### Finding the pressure at which Os (hcp) reaches a wanted maximum zone-centre phonon frequency without LO shift

Using VASP with PBEsol, we search for the pressure at which the maximum zone-centre phonon frequency without LO shift of Os (hcp) equals 225.4 cm⁻¹, allowing 0.4 cm⁻¹. Runs can be performed at 0, 1.5, 3 and 6 GPa, but not at any intermediate setting.

The first calculation, at 0 GPa, yields 221.5 cm⁻¹. The first run used an end setting of the range and gave a value that is too low, so only settings on one side remain. We therefore continue with 1.5 GPa, which gives 223.5 cm⁻¹. Drawing a straight line through the latest two points puts the target near 2.9 GPa. At 3 GPa, the closest setting, the result is 225.6 cm⁻¹. That result meets the target of 225.4 cm⁻¹ within the tolerance, and we stop after three runs.